The search covers 13 films that contain lead. Sought: a band gap of 2.90 eV within 0.10 eV, calculated with r2SCAN in the unnamed code, one candidate per run.

Earlier calculations give the following mean nearest-neighbour distance for the candidates.

| candidate | crystal structure | film | mean nearest-neighbour distance (Å) |
|---|---|---|---|
| MgSn2Pb2Se5(010) | Imm2 | 12.0 Å | 2.75 |
| Ba2SnPbO6(100) | – | 9 Å, O at the surface | 2.15 |
| YPb3(111) | Cu3Au type | 8.5 Å | 3.29 |
| ZnPbO2(010) | P2_1/m | 5.5 Å | 1.92 |
| Pb2SeS(110) | P2/m | 11.0 Å | 2.80 |
| Cd4PbS5(010) | C2/m | 7.8 Å | 2.55 |
| PbSO3(010) | P2_1/m | 10.6 Å | 1.72 |
| WPbO4(001) | I4_1/a | 11.9 Å | 1.91 |
| CdPbAsP(010) | Cc | 12.9 Å | 2.59 |
| MoPbO4(001) | I4_1/a | 6.0 Å | 1.89 |
| SnPbSe2(11-20) | R-3m | 13.0 Å | 2.80 |
| Sr3Ge2PbCl12(11-20) | – | 8 Å, Ge at the surface | 2.83 |
| Th2In3Pb3(111) | – | 11 Å, In at the surface | 3.30 |

Among films that contain lead, those with a larger mean nearest-neighbour distance have mostly had a smaller band gap in earlier results. The choice follows this trend.

The first candidate, WPbO4(001), gives 3.57 eV. Since the value is above the target, Ba2SnPbO6(100) follows, with its larger mean nearest-neighbour distance of 2.15 Å. It gives 0.87 eV. From a linear estimate the target lies at a mean nearest-neighbour distance of about 1.97 Å. ZnPbO2(010), with 1.92 Å, comes nearest of those left and gives 2.90 eV. That matches the target within tolerance. The search ends with this crystal.